I searched 11 crystals of space group P3m1 for a minimum direct gap of 2.531 eV within 0.080 eV. The minimum direct gap of each candidate was computed individually with HSE06@PBE in GPAW. I took the structures from an earlier relaxation with PBEsol. Below, each candidate is listed with its mean atomic mass, which is already known.

```json
[
  {"candidate": "BaTlSiH", "mean atomic mass (u)": 93},
  {"candidate": "Y2AlInN4", "mean atomic mass (u)": 47},
  {"candidate": "Cd3TeSe2", "mean atomic mass (u)": 104},
  {"candidate": "Pb2TeS", "mean atomic mass (u)": 144},
  {"candidate": "Mg2Hg2SeS3", "mean atomic mass (u)": 78},
  {"candidate": "Mg2Zn2SeS3", "mean atomic mass (u)": 44},
  {"candidate": "Zn2Hg2SeS3", "mean atomic mass (u)": 88},
  {"candidate": "Zn2BeCd3S6", "mean atomic mass (u)": 56},
  {"candidate": "Mg2ZnCdO4", "mean atomic mass (u)": 36},
  {"candidate": "Zn2PI", "mean atomic mass (u)": 72},
  {"candidate": "BaGaSnH", "mean atomic mass (u)": 82}
]
```

For crystals of space group P3m1, earlier results indicate that the minimum direct gap is mostly smaller where the mean atomic mass is higher. I chose the candidates accordingly. I began with Mg2Zn2SeS3, which gave 3.029 eV. To bring the value down, I chose Zn2BeCd3S6, whose mean atomic mass is higher at 56 u. Its result was 2.483 eV. That places the crystal within the tolerance, and the search among the candidates ended there.